Goal: among 11 crystals of space group C2, find one with a formation energy of -0.6271 eV/atom (tolerance 0.1000 eV/atom). Each candidate is calculated separately in the unnamed code at the PBEsol level. The table below gives the mean nearest-neighbour distance of the candidates as found in earlier calculations.

```
candidate,mean nearest-neighbour distance (Å)
TaNb3P4,2.51
FePdSn2Pb2,2.83
SiGe3Sn2N8,1.84
Zr2SnO6,1.94
Ge7SnPb6,2.71
Ge3SnS8,2.24
Zn5Te2S3,2.39
CoPd5C2,1.96
RbCuH2O2,1.41
Ti3SiO8,1.73
In2Cu2Te3S,2.44
```

Earlier results for crystals of space group C2 show that those with a larger mean nearest-neighbour distance mostly have a higher formation energy. This guides the choice.

1. For Ge7SnPb6, taken first, the formation energy is 0.2492 eV/atom.
2. To bring the value down, Zn5Te2S3 is chosen (mean nearest-neighbour distance 2.39 Å, smaller). Result: -0.6217 eV/atom.

Match found. The search ends with this crystal.